Calculations with PBE in GPAW are used to locate the biaxial strain in the (010) plane at which the maximum zone-centre phonon frequency without LO shift of LiGaAsCl (I2_12_12_1) equals 317.1 cm⁻¹ to within 0.6 cm⁻¹. Runs are available only at -2, -1, 0, +1 and +2 %.

A first calculation at 0 % yields 319.0 cm⁻¹. Too high, but one run gives no direction. A second run at -1 % yields 324.1 cm⁻¹.

The direction was wrong. A run at +2 %, on the opposite side, gives 314.9 cm⁻¹. The last two results, joined by a straight line, point to about +1.3 %. We run the nearest available setting, +1 %, and obtain 315.9 cm⁻¹. The search ends without a match. Results for 0 % and +1 %, adjacent settings, lie on either side of 317.1 cm⁻¹, both outside the tolerance. The nearest is +1 % at 315.9 cm⁻¹. Interpolating linearly gives about +0.6 %.

The table below lists all runs described above in the order in which they were made.

| strain (%) | max. phonon at Γ, no LO shift (cm⁻¹) |
|---|---|
| 0 | 319.0 |
| -1 | 324.1 |
| 2 | 314.9 |
| 1 | 315.9 |